## Strain along [0001] under uniaxial stress needed for a target minimum direct gap of Al4InAs3P2 (R3m)

This search varies the strain along [0001] under uniaxial stress for Al4InAs3P2 (R3m). The target minimum direct gap is 1.019 eV, within 0.010 eV. Each run is a calculation with PBEsol in Quantum ESPRESSO. Only the settings -1, 0, +1 and +2 % can be computed.

Run 1 is at 0 %. It gives 1.101 eV. The value so far is too high. A second run follows at +1 %, to see which way to go. Result: 1.015 eV.

This is within the tolerance. The search ends. Exactly 1.019 eV lies at about +0.95 %, interpolated between the runs.